Using PySCF with LDA, I determine at which pressure the minimum direct gap of Ba2HfTiO6 (P4mm) is 2.487 eV, to within 0.009 eV. The geometries had been relaxed with r2SCAN before I ran these calculations. I can run the calculations only at the following settings: 0, 5, 10 and 20 GPa.

My first calculation is at 0 GPa, with a result of 2.426 eV.

Because the starting setting was already at the edge of the range and its result was too low, the search can only move in one direction. I take 5 GPa and obtain 2.481 eV.

This is within the tolerance, so I stop here.